**A search among crystals of space group Pmm2 that contain phosphorus for a given estimated Vickers hardness**

The goal is an estimated Vickers hardness of 7.6 GPa, within 0.1 GPa. We test 12 crystals of space group Pmm2 that contain phosphorus one by one, using PET-MAD-S 1.6 in UPET.

The table lists the volume per atom of each candidate, taken from earlier calculations.

| candidate | volume per atom (Å³) |
|---|---|
| AlInSbP | 27.2 |
| Al3Ga3AsP5 | 20.8 |
| In4B4As3P5 | 18.7 |
| Ga4As3P | 22.1 |
| InBAsP | 18.9 |
| AlGa3Sb3P | 26.6 |
| GaIn5SbP5 | 26.1 |
| Al4As3P | 22.3 |
| Al4AsP3 | 21.1 |
| AlInAsP | 24.2 |
| In4As3P | 27.7 |
| Ga4SbAsP2 | 22.9 |

This trend holds for crystals of space group Pmm2 that contain phosphorus in earlier results: a larger volume per atom mostly means a lower estimated Vickers hardness. It guides the next choice.

We start with AlInAsP. It gives 5.2 GPa.

Since this is too low, a crystal with a smaller volume per atom is taken next: In4B4As3P5, with a volume per atom of 18.7 Å³, which gives 7.6 GPa.

The result is close enough to 7.6 GPa, so this is the crystal looked for.